Target: a formation energy of -0.6368 eV/atom, within 0.0900 eV/atom, among 11 crystals of space group P-6m2. Each candidate is calculated separately with vdW-DF-C09 in SIESTA 5.4.2. Values of the volume per atom from earlier calculations are given for each candidate in the table below.

```
candidate	volume per atom (Å³)
MgSc2SiO6	10.756
TaNbN2	10.735
TaNbW2Te8	25.490
TaWO4	11.670
MgIn2SiO6	11.653
BN	8.433
TiWO4	11.198
In3Pd8Bi	17.009
MoSnS4	19.508
Zn7Ag	13.732
In2SeS	27.772
```

Earlier results for crystals of space group P-6m2 show that those with a larger volume per atom mostly have a higher formation energy. This guides the choice of candidates.

TaNbN2 is taken first. Result: -1.6356 eV/atom. This is too low, so a crystal with a larger volume per atom is next: MoSnS4, with a volume per atom of 19.508 Å³. It gives -0.6445 eV/atom. With a deviation from -0.6368 eV/atom inside the tolerance, this crystal is the one sought.